### Finding among films with (10-10) faces a crystal with a target electron affinity

We searched among 8 films with (10-10) faces for one with an electron affinity of 1.40 eV, within 0.07 eV, calculating the electron affinity of one candidate at a time with RPBE in SIESTA 5.4.2. We took the crystal structures as previously relaxed with PBE. Before the search, we gathered the band gap of each candidate from earlier calculations:

| candidate | crystal structure | film | band gap (eV) |
|---|---|---|---|
| Ca2PbF6(10-10) | P-3m1 | 13.9 Å | 4.88 |
| TlBiTe2(10-10) | R-3m | 6.6 Å | 0.15 |
| Mg3Cd3Te2SeS3(10-10) | P31m | 6.5 Å | 2.38 |
| GaAs(10-10) | wurtzite | 10.6 Å | 1.08 |
| BP(10-10) | wurtzite | 13.9 Å | 0.59 |
| BN(10-10) | wurtzite | 13.3 Å | 3.89 |
| InN(10-10) | wurtzite | 9.3 Å | 0.49 |
| MgCdSe2(10-10) | P6_3mc | 7.5 Å | 1.64 |

Earlier data on films with (10-10) faces showed a larger band gap mostly paired with a smaller electron affinity. The next candidate was chosen with this in mind.

A first run was made for MgCdSe2(10-10), giving 4.10 eV.

Being too high, the result led to the choice of Ca2PbF6(10-10), a crystal with a larger band gap of 4.88 eV, which yielded 1.44 eV.

This crystal fell within the tolerance, so the search was complete after two runs.